The target is a volume per atom of 14.79 Å³ for LuAl8Cu4 (I4/mmm), within 0.02 Å³. We calculate with PET-MAD-S 1.6 in UPET 0.3.1 to locate the biaxial strain in the (001) plane that gives it. Runs are available at -0.5, 0, +0.5 and +1 % and at no other setting.

Our first run uses 0 % and returns 14.70 Å³.

With the value too low, the study turns to the side that the physics favours, because stretching a crystal usually gives it more volume. It runs +1 % and obtains 14.91 Å³.

The linear estimate from the last two runs points to about +0.43 %, so we run at +0.5 %, the closest available setting. It yields 14.80 Å³.

This is within the tolerance, so the search ends.